Goal: a mean nearest-neighbour distance of 2.77 Å (tolerance 0.01 Å) for YAs (rock salt), by adjusting the biaxial strain in the (001) plane. Method: optB86b-vdW in VASP 6.6.1. Calculations can be carried out at -4.5, -3, -1.5 and 0 % and at no other setting.

At 0 %, the first result was 2.90 Å. At this point the result is too high. I know that stretching a crystal usually moves its atoms apart, so the next setting to try is -3 %. It gave 2.81 Å. The linear estimate from the two latest runs is -4.3 %. Taking the nearest setting, -4.5 %, I obtained 2.77 Å. The result lies within the tolerance of the target, so no further runs are needed.

I summarize the runs in the table that follows, keeping the order in which they were run.

<table>
<tr><th>strain (%)</th><th>mean nearest-neighbour distance (Å)</th></tr>
<tr><td>0</td><td>2.90</td></tr>
<tr><td>-3</td><td>2.81</td></tr>
<tr><td>-4.5</td><td>2.77</td></tr>
</table>